**Picking one of the films with (10-10) faces by its surface energy**

The task is to find, among 14 films with (10-10) faces, a crystal with a surface energy of 0.997 J/m² give or take 0.070 J/m². We work through the candidates one by one, using CHGNet 0.3.0 in the chgnet package.

For each candidate, the mean nearest-neighbour distance is already known from earlier calculations. The values are collected in the following table.

| candidate | crystal structure | film | mean nearest-neighbour distance (Å) |
|---|---|---|---|
| NbN(10-10) | NiAs type | 5.1 Å | 2.1322 |
| NiPdSi(10-10) | P-62m | 21.3 Å | 2.3405 |
| Ni(10-10) | hcp | 12.9 Å | 2.4493 |
| NbReSi(10-10) | P-62m | 17.7 Å | 2.5381 |
| HfFeGe(10-10) | P-62m | 5.6 Å | 2.5052 |
| GaN(10-10) | wurtzite | 5.6 Å | 1.8767 |
| Cd6TeSe2S3(10-10) | P31m | 13.0 Å | 2.5798 |
| CuBi(10-10) | NiAs type | 11.3 Å | 2.6822 |
| ZrHfN2(10-10) | R-3m | 4.6 Å | 2.1079 |
| ZrTi2C3(10-10) | P-3m1 | 8.2 Å | 2.0736 |
| MgZnSe2(10-10) | P6_3mc | 10.8 Å | 2.4616 |
| KAu2(10-10) | P6_3/mmc | 15.0 Å | 3.0142 |
| CuPt(10-10) | R-3m | 6.2 Å | 2.5941 |
| TiPdGe(10-10) | P-62m | 7.6 Å | 2.5604 |

Earlier results show that, for films with (10-10) faces, the surface energy is mostly lower where the mean nearest-neighbour distance is larger. This is the rule we use to pick candidates. First up is MgZnSe2(10-10). Its surface energy is 0.364 J/m². That is too low, so next we take a crystal with a smaller mean nearest-neighbour distance: ZrHfN2(10-10), whose mean nearest-neighbour distance is 2.1079 Å. It gives 1.378 J/m². Joining the last two results with a straight line points to a mean nearest-neighbour distance of about 2.2408 Å. Among the remaining crystals, NiPdSi(10-10) is closest with 2.3405 Å. It yields 1.010 J/m². This is the crystal we were looking for.